The goal is to find, among 12 crystals that contain phosphorus, one with a minimum optical phonon frequency of 68.6 cm⁻¹ to within 2.0 cm⁻¹. We compute the minimum optical phonon frequency candidate by candidate, using PET-OMat-S in UPET. Here is the bulk modulus for every candidate, taken from earlier calculations:

| candidate | bulk modulus (GPa) |
|---|---|
| Al4AsP3 (P3m1) | 77 |
| In7As6P (R3m) | 49 |
| Fe2Ni2AsP (R-3m) | 172 |
| AlIn2SbP2 (Imm2) | 54 |
| Co2PI (P-6m2) | 99 |
| Cu2SiSnP4 (I-4) | 80 |
| In2TlP3 (I-4m2) | 54 |
| Ti3Mn3InP (Amm2) | 132 |
| AlIn4AuAs5P (Cm) | 55 |
| KBa2PCl2 (P-6m2) | 22 |
| LuFe4P12 (Im-3) | 152 |
| Al2Ga4Sb3P3 (Pm) | 57 |

We can lean on earlier results here. For crystals that contain phosphorus, a higher bulk modulus mostly comes with a higher minimum optical phonon frequency.

The search opens with Al2Ga4Sb3P3, with a minimum optical phonon frequency of 40.4 cm⁻¹. This undershoots. The search turns to Co2PI, whose bulk modulus is higher at 99 GPa. The result is 67.5 cm⁻¹. That matches 68.6 cm⁻¹, so the search ends here after two runs.